Search over 12 crystals that contain tellurium. Target band gap: 1.84 eV within 0.10 eV. Each candidate is a separate HSE06+D3(BJ) calculation in VASP 6.6.1. The crystal structures were relaxed beforehand with PBEsol.

Candidates and their known mean atomic mass:

| candidate | structure | mean atomic mass (u) |
|---|---|---|
| Zn3CdHgTe5 | Cc | 114.7 |
| Hg3Te2S | P3m1 | 148.2 |
| La2TeS2 | I4/mmm | 93.9 |
| La2TeO2 | I4/mmm | 87.5 |
| ZnCdTe2 | P-4m2 | 108.2 |
| MgCdHg3Te5 | Imm2 | 137.6 |
| CuBiTe2 | Pnma | 131.9 |
| MgTe | zinc blende | 76.0 |
| CdHg2Te3 | Imm2 | 149.4 |
| HgCdTe2 | P3m1 | 142.1 |
| LiInTe2 | P3m1 | 94.2 |
| SrTe | rock salt | 107.6 |

For crystals that contain tellurium, earlier results link mean atomic mass and band gap. A higher mean atomic mass mostly means a smaller band gap. The next candidate is chosen on that basis. The first candidate is La2TeO2. Its band gap comes out as 2.91 eV. The value is too high, so the search moves to a higher mean atomic mass. Zn3CdHgTe5 has 114.7 u, and its result is 1.54 eV. By a straight line through the last two points, the target lies at a mean atomic mass of about 108.7 u. The next pick is ZnCdTe2 (108.2 u), which gives 1.80 eV. The target was 1.84 eV. This crystal meets it. No further candidates are needed.